The aim was to find, among 10 crystals that contain oxygen, a crystal with a band gap of 2.250 eV within 0.200 eV. Calculations used HSE06@PBE in GPAW 26.7.0, one candidate after another. We took the structures from earlier relaxations with r2SCAN.

Below, the candidates are listed with their known mean atomic mass.

\begin{tabular}{lrr}
\hline
candidate & structure & mean atomic mass (u) \\
\hline
Mg4ZnCdO6 & Cm & 30.92 \\
NbBiO4 & P-1 & 60.98 \\
Sr2HgB2O6 & R-3m & 44.86 \\
Cs2O & Pnnm & 93.94 \\
SrCaHf2O6 & P4/mmm & 58.07 \\
Sb2O3 & Fdd2 & 58.30 \\
SiO2 & I4/mmm & 20.03 \\
La2AlBiO6 & P-6m2 & 60.98 \\
ZnTeO4 & P2/c & 42.83 \\
YAl3O6 & R3 & 26.58 \\
\hline
\end{tabular}

Among crystals that contain oxygen, a higher mean atomic mass mostly goes with a smaller band gap, according to earlier results. This trend guided the search.

For Sr2HgB2O6, the first candidate, the band gap is 3.134 eV. The result exceeds the target. Sb2O3, with its higher mean atomic mass of 58.30 u, gives 4.135 eV. For Sb2O3, the value went the wrong way. The mean atomic mass alone does not decide the result. To lower the result, we chose Cs2O, whose mean atomic mass is higher (93.94 u). This gives 2.359 eV. It is therefore the crystal we were looking for. The search took three runs.